Locating the biaxial strain in the (001) plane at which Nb2W2TeSe7 (Pm) attains a target mean nearest-neighbour distance

At what biaxial strain in the (001) plane does Nb2W2TeSe7 (Pm) attain a mean nearest-neighbour distance of 2.577 Å, to within 0.001 Å? Calculations with PBE+D3(BJ) in VASP are used to answer this. Calculations are available only at the following settings: -3, -1.5, 0, +1.5 and +3 %.

At 0 %, the initial calculation yields 2.563 Å. So far the value is too low. It is known that stretching a crystal usually moves its atoms apart. The search therefore moves to +1.5 %, and the result is 2.570 Å. Drawing a straight line through the two most recent points, one expects the target at roughly +3.0 %. The run at +3 %, the nearest available setting, gives 2.577 Å. This is within the tolerance around the target, and no further runs are needed. The search required three runs in total.

The runs described above are listed below in the order in which they were carried out.

| strain (%) | mean nearest-neighbour distance (Å) |
|---|---|
| 0 | 2.563 |
| 1.5 | 2.570 |
| 3 | 2.577 |